HSE06@PBE calculations in GPAW locate the biaxial strain in the (0001) plane that gives BiBr3 (P6_322) a minimum direct gap of 2.921 eV, within 0.005 eV. The structures are relaxed with r2SCAN+D3(BJ) first and then used as they are. We can run calculations only at -4.5, -3, -1.5 and 0 %.

The first run, at 0 %, gives 2.945 eV. The search opens at the extreme end of the range, and the result there is too high. That leaves settings on one side only. We run -3 % next and obtain 2.890 eV. The linear estimate from the last two runs puts the target near -1.3 %. We run the closest setting, -1.5 %, and get 2.922 eV. That meets the target of 2.921 eV within the tolerance, and the search stops.